# Targeting a specified density in CoSi2 (fluorite) through control of pressure

At what pressure does CoSi2 (fluorite) attain a density of 5.08 g/cm³, to within 0.01 g/cm³? Calculations with r2SCAN in GPAW 26.7.0 are used to answer this. Within this study, a crystal can be evaluated at 0, 1.5, 3, 4.5 and 6 GPa only.

At 0 GPa, the initial calculation yields 5.05 g/cm³. The result up to this point is too low. Given that pressure raises the density, the setting 1.5 GPa is examined next. It gives 5.08 g/cm³. With this result inside the tolerance, the search is complete after two runs.